The question is at which share of Pd replaced by Au the shear modulus of Pd (fcc) comes to 28.5 GPa, within 1.0 GPa. It was answered by calculations with PBEsol using VASP 6.6.1. No settings other than 0, 50, 75 and 100 % can be used in the calculations.

The first run, at 0 %, gave 51.7 GPa. With the first run placed at the end of the range and its value found to be too high, the settings on one side were excluded. The calculation at 75 % followed and gave 27.8 GPa. This result is within the tolerance, so the search was concluded.